**Tuning the volume per atom of SiGe5N8 (F-43m) through the biaxial strain in the (111) plane**

The aim of this part of the work was to locate the biaxial strain in the (111) plane for which the volume per atom of SiGe5N8 (F-43m) equals 10.44 Å³ within a tolerance of 0.03 Å³. The calculations were carried out with PBE in VASP 6.6.1. Since runs are possible only at 0, +1, +2 and +3 %, the answer is restricted to these values.

We began at +2 %, where the calculation yields 10.28 Å³. It is known that stretching a crystal usually gives it more volume. As the current result was too low, this pointed to +3 % as the next setting, and the run there gave 10.45 Å³. The result is thus within the tolerance, and the search concluded after two runs in total. An interpolation between the calculated points places the exact value of 10.44 Å³ at approximately +2.94 %.